# Searching among single layers for a given electron affinity

This section seeks, among 13 single layers, a crystal whose electron affinity equals 5.22 eV to within 0.07 eV, with each candidate calculated in turn using PBE as implemented in VASP. Previous calculations supply the band gap of all candidates considered here, which are listed in the following table.

```json
[
  {"candidate": "Be2SnSe6O", "band gap (eV)": 1.427},
  {"candidate": "Cu2ReBr6", "band gap (eV)": 0.492},
  {"candidate": "Ge2BrN", "band gap (eV)": 0.728},
  {"candidate": "HfNCl", "band gap (eV)": 2.364},
  {"candidate": "H3ClO", "band gap (eV)": 5.914},
  {"candidate": "CrI3", "band gap (eV)": 1.296},
  {"candidate": "Zr3SeS5", "band gap (eV)": 0.944},
  {"candidate": "Ti2PtSe3S3", "band gap (eV)": 0.145},
  {"candidate": "Pb3Br4Cl2", "band gap (eV)": 2.841},
  {"candidate": "SiGeSn2Se2S6", "band gap (eV)": 0.577},
  {"candidate": "Si5GeP6", "band gap (eV)": 1.838},
  {"candidate": "Hg2SnBr6", "band gap (eV)": 1.581},
  {"candidate": "ZrMoS4", "band gap (eV)": 0.000}
]
```

Among single layers, a larger band gap has mostly gone together with a smaller electron affinity in earlier results, which provides a guide for the search.

For the first candidate, Pb3Br4Cl2, the result is 4.25 eV. The result lies below the target, so the next candidate should have a smaller band gap. This is CrI3, whose band gap is 1.296 eV, and it yields 4.50 eV. Because the value is below the target, Ti2PtSe3S3 is tried next, since its band gap of 0.145 eV is smaller. It returns 5.23 eV. This is accordingly the crystal that the search set out to find.